This search runs through 13 crystals of space group P1, one MACE-MPA-0 calculation in MACE at a time, until a Debye temperature of 634 K, within 10 K, turns up.

Below, each candidate appears with its known mean atomic mass.

| candidate | mean atomic mass (u) |
|---|---|
| Ba4SiGe3O12 | 49 |
| AlInP6O18 | 24 |
| Rb8SiGeO8 | 51 |
| ScAlB2N4 | 19 |
| ZrSiGeSnO8 | 37 |
| Al5InWO12 | 33 |
| BaSrCd2As4O14 | 44 |
| KNaLi6Pb2O8 | 36 |
| Co2Ni2SiGe3 | 60 |
| MgTiS3 | 34 |
| Na2Ga2Si3GeO12 | 27 |
| Al2Ga4AsP5 | 47 |
| MgZn3Cd2O6 | 45 |

Earlier results for crystals of space group P1 show that those with a higher mean atomic mass mostly have a lower Debye temperature. This trend guides the choice of candidates. Rb8SiGeO8 goes first, with a Debye temperature of 161 K. The result falls short. The next candidate, ScAlB2N4, has a lower mean atomic mass of 19 u and yields 628 K. The result meets the target of 634 K, so this crystal is the answer.